Using LAK in VASP, we calculate the minimum direct gap of 12 crystals that contain silicon one by one until a value of 0.9 eV, within 0.2 eV, turns up. The table below lists the volume per atom for each candidate, taken from earlier calculations.

```
candidate     structure  volume per atom (Å³)
Si3SnC4            P3m1                11.882
Si3GeC4            P3m1                10.896
GeSiC2            P-4m2                11.370
LiAlSi     half-Heusler                17.266
CdSiP2            I-42d                21.952
Si4GeSn            P3m1                23.512
SiGe           wurtzite                21.979
Zn4SiSnO8         F-43m                10.932
MgSiO3             Cmcm                 8.168
Si3PbC4            P3m1                12.410
SiC         zinc blende                10.407
SiO2             rutile                 7.842
```

Among crystals that contain silicon, a larger volume per atom has mostly gone with a smaller minimum direct gap in earlier results, and this guides which candidate we try.

1. First up is Si3PbC4, which gives 1.2 eV.
2. That result is too high, so a crystal with a larger volume per atom comes next: CdSiP2, whose volume per atom is 21.952 Å³. It gives 2.0 eV.
3. With CdSiP2, the value moved the wrong way despite the guide, which shows that the volume per atom does not decide everything. We carry on. As the result exceeds the target, we turned to a crystal with a larger volume per atom, namely Si4GeSn (23.512 Å³), which yields 0.8 eV.

That matches the target within the tolerance. This crystal is the one we were looking for.